So, for GaBSbP (P3m1): which biaxial strain in the (0001) plane brings its mean nearest-neighbour distance to 2.191 Å, to within 0.002 Å? We'll work it out with PBEsol, using Quantum ESPRESSO. We can only run it at 0, +1.5, +3 and +4.5 %, so those are the settings to pick from.

The first run, at 0 %, gives 2.146 Å. The value so far is too low, and we know that stretching a crystal usually moves its atoms apart. That points us to +1.5 %, which gives 2.161 Å. The linear estimate from the last two runs puts the target at about +4.5 %. At +4.5 %, the nearest option, we get 2.191 Å. That's within the tolerance of the target, so we can stop here.